The question is simple: for which biaxial strain in the (001) plane does the in-plane stress of YScGa4N6 (Cm) come to 4.239 GPa, within a margin of 0.600 GPa? Calculations with PBE in Quantum ESPRESSO 7.5 supply the answer. Only certain settings are open to the calculations here, namely -2.4, -1.2, +1.2 and +2.4 %.

We begin at +2.4 %, which yields 6.048 GPa. So far the value is too high. Since more stretching needs more tensile stress, the next setting to try is -1.2 %, which gives -3.349 GPa.

If the last two results are joined by a straight line, the target lies at about +1.7 %. The nearest setting available, +1.2 %, gives 3.148 GPa. The search ends without a match. The target of 4.239 GPa lies between the results for +1.2 % and +2.4 %, which are neighbouring settings, but neither comes within the tolerance. The closer of the two is +1.2 %, at 3.148 GPa, and a straight line between the two results would reach the target at about +1.7 %.